For Ta2NbVO8 (Cmmm), the biaxial strain in the (010) plane yielding a density of 8.10 g/cm³ to within 0.02 g/cm³ is sought. PBEsol calculations with VASP are used for this purpose. No settings other than -3, -2, -1 and 0 % were available for the calculations.

An initial run at -1 % yields 7.84 g/cm³. Because stretching a crystal usually lowers its density and the current value was too low, -2 % was chosen for the next run, giving 7.96 g/cm³. Linear estimation based on the last two runs gives a setting of about -3.2 %. The run at -3 %, the closest available, results in 8.09 g/cm³. This result is within the tolerance, so the search was concluded.